The share of Si replaced by Ge at which the band gap of RuSi (P2_13) reaches 0.189 eV, within 0.001 eV, is sought by calculations with r2SCAN in the unnamed plane-wave code. Calculations are available for 0, 25, 50, 87.5 and 100 % only.

The first calculation, at 25 %, results in 0.239 eV. As the result is too high and its dependence on the setting is not yet known, 87.5 % is tried as a second point. It yields 0.186 eV. Since the target is bracketed by the runs at 25 % and 87.5 %, the next run is made at 50 %, between the two. It yields 0.189 eV. With this, the tolerance is satisfied. In total, three runs were made.